The problem is to find the strain along [0001] under uniaxial stress at which the uniaxial stress of ScAlGaInO6 (R3) reaches 1.2 GPa, within 0.2 GPa. Calculations with PBEsol in VASP 6.6.1 are used to answer it. Only the settings -1, -0.5, +0.5 and +1 % may be used for runs. Intermediate values are not accessible.

The calculation at +1 %, our starting point, gives 2.3 GPa. We know from physics that more stretching needs more tensile stress. With the present value too high, the appropriate next setting is +0.5 %, and the calculation there gives 1.1 GPa. This value is close enough to 1.2 GPa, and the search is complete after two runs. Interpolated between the runs, the setting for exactly 1.2 GPa is about +0.542 %.